Question: at which biaxial strain in the (0001) plane does the volume per atom of Y2O3 (P-3m1) reach 13.581 Å³, within 0.010 Å³? Answered by calculations with PBEsol in SIESTA 5.4.2. Settings that can be run are limited to 0, +0.8, +1.6 and +2.4 %.

Initial setting +0.8 %. Result: 13.403 Å³. Value too low at this point. Because stretching a crystal usually gives it more volume, the correction points toward +1.6 %. Run at +1.6 %: 13.496 Å³. A straight line through the last two runs reaches the target at about +2.33 %. Nearest available setting +2.4 %: 13.584 Å³. The target was 13.581 Å³, and this result is within tolerance. Done.